# Selecting from crystals that contain indium by elastic constant C13

This search looks for a crystal with an elastic constant C13 of 56.8 GPa, within 3.0 GPa, among 12 crystals that contain indium. The elastic constant C13 is calculated with CHGNet 0.3.0 in the chgnet package, one candidate at a time.

The table below gives the known volume per atom of each candidate. The values are taken from earlier calculations.

| candidate | structure | volume per atom (Å³) |
|---|---|---|
| InAgMo2O8 | I-4 | 13.05 |
| CrIn6O12 | R-3 | 12.41 |
| InCuTe2 | I-42d | 31.18 |
| BaIn2As2 | P6_3/mmc | 31.86 |
| TaInAg2O5 | P4mm | 15.07 |
| InP | wurtzite | 26.41 |
| TaInO3 | R32 | 15.18 |
| SrIn2As2 | P6_3/mmc | 30.01 |
| In2MoO6 | P4_2/mnm | 12.83 |
| InAlSb2 | P3m1 | 33.16 |
| InAs | wurtzite | 29.73 |
| InAg2SbO5 | P4mm | 15.06 |

Earlier results for crystals that contain indium show that those with a larger volume per atom mostly have a lower elastic constant C13. This guides the choice of candidates. The first calculation is for SrIn2As2. The elastic constant C13 is 26.0 GPa. The value falls short of the target. A crystal with a smaller volume per atom is chosen next: TaInAg2O5, at 15.07 Å³. It gives 55.1 GPa. This is the crystal the search was looking for. It was found after two runs.